The question is at which biaxial strain in the (0001) plane the band gap of La2O3 (P-3m1) reaches 3.778 eV, within 0.006 eV. I answer it with PBE calculations in Quantum ESPRESSO. Only the following settings can be run: -0.5, 0, +0.5 and +1 %.

The first run, at 0 %, gives 3.884 eV. This is above the target, but one run alone does not show the trend. The second run, at -0.5 %, gives 3.891 eV. Moving that way took the result further from the target. At +1 %, on the other side, I get 3.780 eV. That meets the target within tolerance. I ended the search after three runs.